Task: find the biaxial strain in the (11-20) plane at which MoN (NiAs type) has an in-plane stress of -9.8 GPa ± 0.9 GPa, using SevenNet-l3i5 in SevenNet. No setting other than -1.6, -0.8, +0.8 and +1.6 % can be run.

The run at -0.8 % comes first and returns -4.7 GPa.

The current result is too high. Because more stretching needs more tensile stress, the step goes to -1.6 %. It gives -9.2 GPa. That meets the target -9.8 GPa within the tolerance. Search complete after two runs.